To find the strain along [001] under uniaxial stress that gives Cu2ZnSnS4 (I-4) a volume per atom of 19.91 Å³ (within 0.01 Å³), I ran a series of r2SCAN calculations in the unnamed code. Only the following settings can be run: 0, +1, +2 and +3 %.

Starting at +1 %, the calculation gives 19.87 Å³.

The value so far is too low. Since stretching a crystal usually gives it more volume, the next setting to try is +3 %, which gives 19.96 Å³.

A linear estimate based on the last two runs suggests +1.9 %. The closest setting is +2 %, and the calculation there gives 19.91 Å³.

That falls within the tolerance around the target, which ends the search.